TiNbW2C4 (Pmm2): pressure required for a specified lattice parameter b

The task is to find the pressure at which the lattice parameter b of TiNbW2C4 (Pmm2) reaches 5.559 Å, within 0.003 Å. Each run is an r2SCAN calculation in GPAW. The workflow accepts 0, 5, 10 and 15 GPa as settings and no others.

The search starts at 0 GPa, where the result is 5.623 Å. The current value is too high. Since pressure usually shortens the lattice parameters, the next run uses 10 GPa, which gives 5.580 Å. Drawing a straight line through the last two results puts the target near 14.9 GPa. The next run uses 15 GPa and gives 5.560 Å. The target of 5.559 Å is met within the tolerance after three runs.